Which of 9 crystals of three elements had a band gap of 1.74 eV, within 0.07 eV? To find out, we calculated the band gap of one candidate at a time, using WC in FLEUR MaX-R8.1. Before these calculations, the crystal structures had been relaxed with PBEsol.

We already had the mean atomic mass of all candidates, as shown in the table below.

```
candidate  structure  mean atomic mass (u)
ZnGa2O4       spinel                    38
Sc3Al2N5        C2/m                    26
CoNi2Pd3        Amm2                    83
Hf5TiN6       P4/mmm                    85
TiTaSi          P3m1                    86
YAlN2           P3m1                    36
NaLiS2         P-3m1                    24
MgZn3O4         Pmm2                    36
TaGaNi2      Heusler                    92
```

Among crystals of three elements, a higher mean atomic mass had mostly gone together with a smaller band gap in earlier results. This pattern helped us decide which candidate to try.

We began with TaGaNi2 and obtained a band gap of 0.00 eV. The last value was too low, so we looked for a lower mean atomic mass. With 36 u, YAlN2 fit, and it gave 1.76 eV. This crystal met the target of 1.74 eV within the tolerance, so we stopped.